The question addressed here is what biaxial strain in the (001) plane gives W2Mo2SeS7 (Pm) a density of 6.94 g/cm³, within 0.01 g/cm³. It is answered by a sequence of PBE+D3(BJ) calculations in VASP. Calculations are available only at the following settings: -2.4, -1.6, -0.8 and 0 %.

A first calculation at 0 % returns 6.76 g/cm³.
So far the result is too low. It is known that stretching a crystal usually lowers its density. The search therefore moves to -0.8 %, which yields 6.85 g/cm³.
A linear estimate based on the last two results places the target near -1.60 %. The closest setting that can be used is -1.6 %, and it yields 6.94 g/cm³.
This is close enough to the target of 6.94 g/cm³ to satisfy the tolerance. The search therefore ends, having required three runs.